Tuning the c-axis product of resistivity and mean free path of Al2Cu (I4/mcm) by biaxial strain in the (001) plane

For Al2Cu (I4/mcm), the biaxial strain in the (001) plane is varied until the c-axis product of resistivity and mean free path is within 0.01 ×10⁻¹⁶ Ω m² of 7.01 ×10⁻¹⁶ Ω m². The runs use r2SCAN in the unnamed code. Only the following settings can be computed: 0, +0.8, +1.6 and +2.4 %.

Starting at 0 %, the result is 6.94 ×10⁻¹⁶ Ω m². Starting from an extreme setting gave a value that is too low. That leaves settings on one side only, and the next run, with +1.6 %, gives 7.05 ×10⁻¹⁶ Ω m². The linear estimate from the last two runs is about +1.02 %. The closest setting that can be run is +0.8 %, and it gives 7.01 ×10⁻¹⁶ Ω m². The value falls inside the tolerance, which ends the search.

The table lists the runs above in the sequence in which they were made.

| strain (%) | c-axis product of resistivity and mean free path (×10⁻¹⁶ Ω m²) |
|---|---|
| 0 | 6.94 |
| 1.6 | 7.05 |
| 0.8 | 7.01 |